We want to know the pressure for which the density of TiC (rock salt) comes to 4.99 g/cm³ within 0.01 g/cm³. Calculations with PBE, carried out in CP2K 2026.2, will tell us. Only 0, 2.5, 5 and 7.5 GPa are available as settings for the runs, and any answer must be chosen from among them.

At 0 GPa, where we start, the calculation gives 4.90 g/cm³. Our current result is too low, and we know that pressure raises the density. This tells us which side of the range to search, and the next run, with 5 GPa, gives 5.00 g/cm³. That meets the target of 4.99 g/cm³: at 5 GPa the value is 5.00 g/cm³, and the search ends after two runs.